**Selection from films with (100) faces by ionisation energy**

To find which of 12 films with (100) faces reaches an ionisation energy of 6.092 eV within 0.100 eV, the ionisation energy is calculated for one candidate after another with PBE0@PBE in GPAW 26.7.0. The structures used here come from an earlier relaxation with PBE. Candidates and their band gap, from prior calculations:

```
candidate	crystal structure	film	band gap (eV)
In2SeS(100)	Pmn2_1	4.1 Å	2.48
AlGaWO6(100)	P-42_1m	4.6 Å	5.11
Ba4In2Te2S5(100)	P4/mbm	8.5 Å	3.66
Al2SeS(100)	Pmn2_1	11.2 Å	2.61
SiGe5(100)	I-4m2	6.1 Å, H-capped	2.62
NaBiSeS(100)	Pmn2_1	4.2 Å	2.74
CaCdF4(100)	Pmmn	5.8 Å	6.50
Na3PSe4(100)	P-42_1c	11.1 Å	3.17
Al2BN3(100)	Cmc2_1	4.5 Å	3.60
Si2CN4(100)	Aea2	8.3 Å	5.76
MgSiN2(100)	Pna2_1	13.3 Å	4.22
Al3Ga2As5(100)	–	8 Å, As at the surface	2.44
```

Trend from earlier results, limited to films with (100) faces: larger band gap, mostly higher ionisation energy. Candidates are picked accordingly.

First calculated: Al2BN3(100), at 5.738 eV. This is too low, so the next candidate has a larger band gap: MgSiN2(100), with 4.22 eV. It gives 6.111 eV. The target value 6.092 eV is met by this crystal, and the search stops.